# Which uniaxial strain along x gives ZnS (wurtzite) the wanted pressure

To find the uniaxial strain along x at which the pressure of ZnS (wurtzite) is −1.91 GPa, within 0.08 GPa, I ran a series of calculations with PBEsol in the unnamed plane-wave code. Runs are possible only at +0.6, +1.2, +1.8, +2.4 and +3 %, so that is the set of settings to choose from.

The first setting was +1.2 %, with a result of −0.90 GPa. The value so far was too high, and since stretching a crystal lowers the pressure in it, the next setting had to lie on the side that corrects this. I chose +2.4 %, which gave −1.76 GPa. This was in the right direction but still short, so I continued to +3 % and got −2.16 GPa. No setting reached the target in the end. +2.4 % and +3 % are neighbours among the available settings, and −1.91 GPa lies between their results, yet neither result falls within the tolerance. The closer of the two is +2.4 %, with −1.76 GPa, and a straight line between them reaches the target at about +2.62 %.